Find the biaxial strain in the (100) plane that brings the minimum direct gap of Al4Ga3As6P (Cm) to 1.261 eV within 0.010 eV. Calculations use PBE in Quantum ESPRESSO. The available settings are -2, -1, 0, +1 and +2 %. Runs cannot be performed anywhere else.

A first calculation at 0 % yields 1.164 eV. The result is too low. To find the direction a second run is needed: at -1 % it gives 1.226 eV.

A linear estimate from the last two runs puts the target near -1.6 %. We take the closest setting, -2 %, and obtain 1.263 eV. That is close enough to the target, so we stop here.